## Finding the pressure that gives Rb2KNb3O9 (P3m1) a chosen minimum direct gap

The pressure is varied until the minimum direct gap of Rb2KNb3O9 (P3m1), calculated with revPBE0 in the unnamed code, lies within 0.03 eV of 4.71 eV. The structures were relaxed beforehand with HSE06. Calculations are available only at 0, 3, 6 and 12 GPa.

At 0 GPa, the first run gives 5.07 eV. At the first setting, which lies at one end of those available, the value is too high. It follows that the next candidate is 3 GPa. This run gives 4.88 eV.

A straight line through the last two runs reaches the target at about 5.7 GPa. The nearest available setting, 6 GPa, gives 4.72 eV. This is within the tolerance, so the search ends after three runs.